## Screening crystals that contain calcium for a specified formation energy

Exercise: which of 16 crystals that contain calcium has a formation energy of -1.891 eV/atom, within 0.100 eV/atom? The formation energy is calculated with r2SCAN in GPAW, one candidate at a time. Each candidate's mean atomic mass is available from the start:

| candidate | structure | mean atomic mass (u) |
|---|---|---|
| BaCaTi2O6 | P4/mmm | 37 |
| BaCa3Zr4O12 | P-42m | 41 |
| CaCdC2O6 | P2_1/c | 27 |
| CaAuSb | P6_3mc | 120 |
| Ca3AsCl3 | Pm-3m | 43 |
| Ca3AsF3 | Pm-3m | 36 |
| CaCd | CsCl type | 76 |
| CaSnBi2 | P4/mmm | 144 |
| Ca2ZrTaO6 | P4/mmm | 45 |
| CaAl2 | P6/mmm | 31 |
| Ca2LaSiP | P4mm | 56 |
| CaInGe | P-62m | 76 |
| CaHClO | P6_3mc | 23 |
| Sr3CaIn2Pd4 | P1 | 96 |
| Ca4Te3Se | P-4m2 | 78 |
| CaFeAsF | P4/nmm | 47 |

Use the trend found earlier for crystals that contain calcium: a higher mean atomic mass mostly means a higher formation energy. The search begins with CaSnBi2, giving -0.363 eV/atom. Since the value is too high, Sr3CaIn2Pd4 follows, its mean atomic mass being lower at 96 u. It yields -0.729 eV/atom. This is too high, so a crystal with a lower mean atomic mass comes next: Ca2LaSiP, with a mean atomic mass of 56 u. It gives -0.510 eV/atom. With Ca2LaSiP, the result departs from the target despite the rule of thumb. Mean atomic mass is therefore not everything, and we proceed. To bring the value down, we choose a lower mean atomic mass. CaHClO has 23 u and gives -2.339 eV/atom. The last two results, on a straight line, meet the target at a mean atomic mass of about 31 u. Nearest among those left: CaAl2, 31 u, giving -0.282 eV/atom. A straight line through the last two results puts the target at a mean atomic mass of about 25 u. Of the crystals left, CaCdC2O6 comes nearest (27 u), and it gives -1.956 eV/atom. This is the one looked for. It agrees with -1.891 eV/atom within the tolerance.